For CdZnS2 (P3m1), we look for the strain along [1-100] under uniaxial stress at which the minimum direct gap comes to 1.372 eV, allowing 0.006 eV either way. We use PBEsol+U in VASP 6.6.1 for each calculation. Before these calculations, the crystal structures had been relaxed with a different method, PBEsol. One practical point before we go on: calculations can be done only at -3.6, -2.4, -1.2 and 0 %.

The calculation at -1.2 % comes first and gives 1.457 eV. Too high. To see which way the value moves, we need a second run, this time at -3.6 %. It gives 1.376 eV. We have hit the target of 1.372 eV closely enough, so no more runs are needed. In total the search took two runs.